This section searches 12 crystals that contain silver for a crystal with a formation energy of -0.18 eV/atom, to within 0.03 eV/atom. Each candidate in turn is calculated in GPAW 26.7.0 with LDA.

Earlier calculations give the volume per atom of each candidate, as listed in the following table.

| candidate | volume per atom (Å³) |
|---|---|
| AgMo3 (Cu3Au type) | 15.014 |
| Ag3Au (Cmmm) | 16.207 |
| YInAg2Te4 (P222_1) | 32.830 |
| LaAgPb2 (P4/nmm) | 25.808 |
| LiAg2Sn (Heusler) | 16.889 |
| NaAg2PS4 (P-42_1m) | 21.219 |
| CuAg2Sn (Heusler) | 16.352 |
| LiAgTe (half-Heusler) | 21.205 |
| LiMg2Ag3 (P-3m1) | 16.193 |
| Mg2AgAu (Heusler) | 16.730 |
| Ba2AgAuSb2 (P-6m2) | 29.302 |
| Hf2InAg (P4mm) | 19.565 |

Earlier results for crystals that contain silver show that those with a larger volume per atom mostly have a lower formation energy. This trend guides the choice of candidates.

The first candidate is CuAg2Sn, whose formation energy comes out at 0.10 eV/atom.

This is too high, so a crystal with a larger volume per atom comes next: NaAg2PS4, with 21.219 Å³. It gives -0.45 eV/atom.

According to a straight line through the two most recent results, the target corresponds to a volume per atom of about 18.830 Å³. Of the crystals not yet calculated, Hf2InAg, with 19.565 Å³, lies nearest, and it gives -0.16 eV/atom.

This crystal is the one sought, and the search ends after three runs.